**Sr4ZrTi3O12 (Pmmm): finding the right biaxial strain in the (010) plane for a target mean nearest-neighbour distance**

Take Sr4ZrTi3O12 (Pmmm). Which biaxial strain in the (010) plane gives it a mean nearest-neighbour distance of 2.117 Å, to within 0.001 Å? We'll find out by running r2SCAN in VASP 6.6.1. Runs are possible at -0.5, 0, +0.5 and +1 %. That's the full list.

We start at 0 %. That gives 2.112 Å.

Right now we are too low. Here is the physics: stretching a crystal usually moves its atoms apart. That points to +0.5 %. The result is 2.117 Å. Close enough to 2.117 Å. We can stop.